Adjusting biaxial strain in the (10-10) plane to obtain a given maximum zone-centre phonon frequency without LO shift for AlInO3 (R3m)

Using MACE 0.3.16 with MACE-MPA-0, I determine at which biaxial strain in the (10-10) plane the maximum zone-centre phonon frequency without LO shift of AlInO3 (R3m) is 619 cm⁻¹, to within 2 cm⁻¹. I can run the calculations only at the following settings: -2.25, -1.5, -0.75 and 0 %.

The first run, at -1.5 %, gives 643 cm⁻¹. The value is above the target, and one run does not show the direction. A second run at -0.75 % gives 631 cm⁻¹. From a straight line through the last two results, I expect the target near 0.00 %. At 0 %, the nearest setting I can use, the result is 620 cm⁻¹. The result lies within the tolerance. I end the search after three runs.